Which pressure brings the lattice parameter a of AlB5N6 (P3m1) to 2.627 Å? We accept anything within 0.001 Å. To find out, we run GFN1-xTB in tblite 0.8.0. There are runs at 0, 3, 6 and 9 GPa. Those are the only settings we can use.

The first run is at 0 GPa. It gives 2.635 Å.

Right now we are too high. From physics, pressure usually shortens the lattice parameters. So the next run should use 3 GPa. That run gives 2.626 Å.

That result falls inside the tolerance. The search ends here, with two runs in total.